### Which of the crystals of space group Amm2 that contain phosphorus came closest to the wanted band gap

Which of 12 crystals of space group Amm2 that contain phosphorus had a band gap of 1.323 eV, within 0.070 eV? To find out, we calculated the band gap of one candidate at a time, using r2SCAN in the unnamed code. For every candidate, the mean atomic mass was known in advance. It is given in the table below.

```
candidate  mean atomic mass (u)
Ag5PS4I2                  79.36
In4SbAs2P                 95.23
Al4AsP3                   34.47
In4AsP3                   78.39
GaIn3P4                   67.26
AlIn3P4                   61.92
SnPN3                     38.34
Al3B3PN5                  17.87
Ba4Bi2PN                 126.53
Ga4AsP3                   55.84
Au4SnPbP4                123.77
Ga4As3P                   66.83
```

Our choice was guided by earlier results for crystals of space group Amm2 that contain phosphorus. In those, a higher mean atomic mass had mostly come with a smaller band gap.

The search started with Ba4Bi2PN. The calculation gave 0.000 eV. We were below the target. Following the rule of thumb, we tried GaIn3P4, whose mean atomic mass of 67.26 u is lower. The result was 0.968 eV. The last two results defined a straight line, which met the target at a mean atomic mass of about 45.52 u. We chose SnPN3 (38.34 u) as the closest match and obtained 1.911 eV. From a linear estimate through the last two points, the target lay near a mean atomic mass of 56.37 u. The nearest candidate left was Ga4AsP3, with 55.84 u. Its result was 1.672 eV. Too high. We moved to a crystal with a higher mean atomic mass and chose Ga4As3P, at 66.83 u. Its result was 1.230 eV. A straight line through the last two results put the target at a mean atomic mass of about 64.52 u. Of the candidates left, AlIn3P4 came nearest (61.92 u), and it gave 1.547 eV. The results and the rule behind the search told us that the wanted crystal should have a mean atomic mass between 61.92 u and 66.83 u. Since no candidate we had not yet tried lay in that range, we stopped there. Of the crystals we computed, Ga4As3P came closest, with a value of 1.230 eV.